## Finding the right isotropic strain for a chosen band gap in SnSe (GeS type)

At which isotropic strain does the band gap of SnSe (GeS type) reach 0.75 eV, within 0.01 eV? Calculations with r2SCAN+rVV10 in the unnamed plane-wave code can answer this. Runs were possible at a fixed set of settings only. These were -5.52, -0.92, -0.74 and 0 %.

At 0 %, the calculation gives 0.89 eV. A value that is too high at an end of the range leaves just one direction to go. So the search moves to -0.74 %. This run gives 0.77 eV. A straight line through the last two runs hits the target at about -0.86 %. The nearest available setting is -0.92 %. It gives 0.74 eV. This is close enough to the target of 0.75 eV. The search stops after three runs.

The table below lists every run described above, in the order they were made.

```
strain (%),band gap (eV)
0,0.89
-0.74,0.77
-0.92,0.74
```